### A screen of crystals of space group I-4 by minimum direct gap

Which of 14 crystals of space group I-4 has a minimum direct gap of 2.18 eV, within 0.10 eV? This is answered by calculating the minimum direct gap of one candidate at a time, with PBEsol in VASP.

Listed below is the volume per atom for each candidate, known from calculations carried out earlier.

| candidate | volume per atom (Å³) |
|---|---|
| AlGaIn2P4 | 22.64 |
| HfSi2SnO8 | 9.69 |
| Ga4InP5 | 21.05 |
| LaYScAlO6 | 11.46 |
| LaHf2TaO8 | 12.06 |
| Ca2TiGeN4 | 13.72 |
| WMoPb2O8 | 14.76 |
| ZnAu2SiS4 | 19.91 |
| LaScAlInO6 | 11.39 |
| YTi2NbO8 | 10.78 |
| AlTlAg2S4 | 22.71 |
| ZrHfSn2O8 | 11.28 |
| ZrTi2SnO8 | 10.65 |
| AlGaIn2Sb4 | 31.62 |

Within crystals of space group I-4, previous results show an opposite trend between the two properties: as the volume per atom increases, the minimum direct gap mostly decreases. The next candidate is chosen with this in mind.

First, HfSi2SnO8 is calculated. Its minimum direct gap is 3.00 eV. The last result is too high, so a crystal with a larger volume per atom is next: WMoPb2O8, whose volume per atom is 14.76 Å³. It gives 2.85 eV. To bring the result down, the search picks a crystal with a larger volume per atom: ZnAu2SiS4 (19.91 Å³). It gives 0.61 eV. The closest result in this search was 2.85 eV, for WMoPb2O8. According to the results and the rule used to choose candidates, the wanted crystal would need a volume per atom between 14.76 Å³ and 19.91 Å³. Among the candidates not yet tried, none lies in that range, so the search closes without a match.